At which pressure does the minimum direct gap of InBi3S6 (R3m) reach 1.464 eV, within 0.010 eV? This section answers the question with HSE06+D3 calculations in VASP. The set of allowed settings is limited to 0, 0.5, 1 and 1.5 GPa.

The search begins with a run at 0 GPa, which gives 1.601 eV.

The first run used a setting at one end of the range, and its value came out too high. Only settings on one side remain, so the next run uses 0.5 GPa. It gives 1.510 eV.

That step was in the right direction, but short of the target. A run further on, at 1 GPa, gives 1.461 eV.

This is within the tolerance, so the search ends after three runs.

An interpolation between the runs places the exact value of 1.464 eV near 0.969 GPa.